At which pressure does the mean nearest-neighbour distance of NiRuSi2 (P4/mmm) reach 2.448 Å, within 0.001 Å? This was determined by PBEsol calculations in VASP. The available settings are limited to 0, 1.5, 3 and 6 GPa.

The search begins at 0 GPa, where the result is 2.454 Å. So far the value is too high. It is known that pressure usually brings the atoms closer together. The search therefore continues with 3 GPa, and the result is 2.444 Å. According to a straight line through the last two values, the target should be met at roughly 1.8 GPa. The run at 1.5 GPa, the nearest setting available, gives 2.449 Å. At 1.5 GPa, the result of 2.449 Å is close enough to 2.448 Å, and the search is complete.